We searched among 13 crystals that contain oxygen for one with a Young's modulus of 192.3 GPa, within 10.0 GPa, calculating the Young's modulus with WC in SIESTA 5.4.2 for one candidate at a time.

Values of the formation energy for all candidates are available from earlier calculations and are listed below.

```
candidate,formation energy (eV/atom)
TiZn2PbO6 (R3),-1.9147
ZnCd3O4 (P-43m),-1.1713
ScGaO3 (R-3c),-2.7173
TaNbAl2O8 (Cm),-2.9730
Sr3SnO (Pm-3m),-1.7531
TiCuO2 (R-3m),-2.0800
MgZnO2 (Pmc2_1),-2.2314
Li2PbO2 (C2/c),-1.4939
MgZnO2 (Pmn2_1),-2.1443
KNa3O2 (Pn-3m),-1.2065
MgO (rock salt),-2.8763
KLaTi2O6 (Fm-3m),-3.3088
MgCdO2 (P-4m2),-1.8702
```

Earlier results for crystals that contain oxygen link a higher formation energy to a lower Young's modulus in most cases, and this tendency served as a guide in choosing among them.

The initial calculation, for KLaTi2O6, gives 294.0 GPa. As the value lies above the target, the search continued with MgZnO2 (Pmc2_1), which has a higher formation energy of -2.2314 eV/atom and gives 107.1 GPa. Going by a linear estimate through the last two results, the target lies at a formation energy near -2.7225 eV/atom. Among the remaining crystals, ScGaO3 is closest with -2.7173 eV/atom, and it gives 191.3 GPa. The crystal thus meets the target of 192.3 GPa within the tolerance and is the one the search was aimed at.